Search among crystals that contain tin for a target maximum zone-centre phonon frequency without LO shift

For 11 crystals that contain tin, the question is which one has a maximum zone-centre phonon frequency without LO shift of 965 cm⁻¹ within 30 cm⁻¹. Runs use PET-OMat-S with UPET, one crystal at a time. The table lists the mean nearest-neighbour distance of every candidate, taken from earlier calculations.

| candidate | mean nearest-neighbour distance (Å) |
|---|---|
| LiAgSnSb2 (P-4m2) | 2.836 |
| VSiSnC (Pmm2) | 2.116 |
| WSnO5 (I4mm) | 1.886 |
| Na2CdSnSe4 (C2/m) | 2.821 |
| In3Cu2Ag2Sn (Pmm2) | 2.726 |
| Ta2GeSnO8 (P-4m2) | 2.054 |
| NiAg2Sn (Heusler) | 2.824 |
| Sn3N4 (I-43d) | 2.076 |
| Sc2SnPbO6 (P4/mmm) | 2.201 |
| FeCo2Sn (Heusler) | 2.593 |
| CoAgSn (I4/mmm) | 2.651 |

In earlier results for crystals that contain tin, those whose mean nearest-neighbour distance is larger mostly have a lower maximum zone-centre phonon frequency without LO shift. The selection follows this rule, restricted to crystals that contain tin.

1. The first candidate is NiAg2Sn, with a maximum zone-centre phonon frequency without LO shift of 151 cm⁻¹.
2. The next candidate, WSnO5, has a smaller mean nearest-neighbour distance of 1.886 Å and gives 983 cm⁻¹.

The value lies within the tolerance, so this crystal is the answer to the search.